**Candidates for a given elastic constant C33 from crystals that contain tantalum**

Among 12 crystals that contain tantalum, which one has an elastic constant C33 of 133 GPa? The tolerance is 10 GPa. Candidates are calculated one after another with PBEsol in the unnamed plane-wave code.

Earlier calculations give the volume per atom for every candidate. The following table lists them.

```
candidate           volume per atom (Å³)
TaAlCoPt (P4mm)                    13.67
TaAlN (P4/nmm)                     12.99
TaMo2CN2 (P-6m2)                   10.22
TaNb3P4 (R-3m)                     15.81
ZrTaAlC (P-6m2)                    15.36
Cs2TaNbO6 (P4/mmm)                 13.74
Ta4SiC3 (P6_3/mmc)                 12.22
TiTaAg2 (P-6m2)                    16.77
TaMo2 (P-3m1)                      15.99
Ta2Ni3 (P4/nmm)                    13.29
TiTaAlRh (P4mm)                    15.53
Hf6Ta (I4/mmm)                     21.02
```

For crystals that contain tantalum, earlier results link the volume per atom and the elastic constant C33. Where the volume per atom is larger, the elastic constant C33 is mostly lower. This guides the selection.

1. Candidate one is TaMo2CN2. Its calculated elastic constant C33 is 859 GPa.
2. Too high, so we move to a larger volume per atom. The candidate is Hf6Ta, at 21.02 Å³. The calculation yields 139 GPa.

The tolerance is met by this crystal. The search took two runs in total.